For HfC (rock salt), we look for the share of Hf replaced by Nb that gives a mean nearest-neighbour distance of 2.33 Å within 0.01 Å, using PBE calculations in Quantum ESPRESSO 7.5. We restrict the calculations to the settings 0, 25, 50, 75 and 100 %, since the setup admits no others.

The first run, at 100 %, gives 2.24 Å. The first run uses the outermost setting and returns a value that is too low, so every remaining candidate lies on one side of it. The next run uses 75 % and gives 2.26 Å. Since the last step helps but does not reach the target, we move on to 25 % and find 2.30 Å. The last step goes the right way but not far enough, so we continue to 0 %. It gives 2.33 Å. This lies within the tolerance, and the search ends after four runs.